# Selecting from crystals that contain iridium by net spin moment per atom

Among 12 crystals that contain iridium, which has a net spin moment per atom of 0.48 μB, within 0.05 μB? We calculate the net spin moment per atom for one candidate after another with PBE in Quantum ESPRESSO.

Values of density of states near the Fermi level for the candidates, known from earlier calculations, are given in the table.

```
candidate  structure  DOS within 0.2 eV of the Fermi level (states/eV per atom)
Ba2LaIrO6        R-3                                                        0.4
Al5Co3Ir2      P-6m2                                                        1.0
NiCuIr          P3m1                                                        1.2
Ag3Ir           Pnnm                                                        0.5
CoIrMo6         Pm-3                                                        1.2
Ca2LaIrO6        R-3                                                        0.4
IrSnO4          Cmmm                                                        0.4
TaCo5IrMo       Amm2                                                        0.8
Co3Ir           R-3m                                                        1.2
Co7Ir3          P3m1                                                        1.2
LiIrF6           R-3                                                        0.8
Mn3Al3Ir2      P-6m2                                                        0.6
```

Among crystals that contain iridium, a higher density of states near the Fermi level mostly goes with a larger net spin moment per atom, according to earlier results. The search uses this rule. The first candidate is LiIrF6. Its net spin moment per atom comes out as 0.25 μB. The result is below target, so a higher density of states near the Fermi level is called for. Al5Co3Ir2 has 1.0 states/eV per atom and comes out at 0.49 μB. Since this agrees with the target 0.48 μB, the crystal sought has been found.